### Setting the lattice parameter a of Pd2Ru3Si3Ge2 (Cmmm) by adjusting the pressure

The aim of this search is to find the pressure at which the lattice parameter a of Pd2Ru3Si3Ge2 (Cmmm) reaches 4.215 Å, within 0.001 Å. The question is answered with r2SCAN calculations in VASP. For this question, the available settings are 0, 1.5, 3 and 4.5 GPa. Runs at any setting in between cannot be made.

The initial run is made at 0 GPa and gives 4.240 Å. So far the value is too high. Since pressure usually shortens the lattice parameters, the next setting should lie on the side that corrects this, and 1.5 GPa was chosen. It gave 4.231 Å.

The last two runs define a straight line that crosses the target at about 4.2 GPa. Of the available settings, 4.5 GPa is closest, and it yields 4.214 Å. This result lies close enough to the target, so no further runs are needed.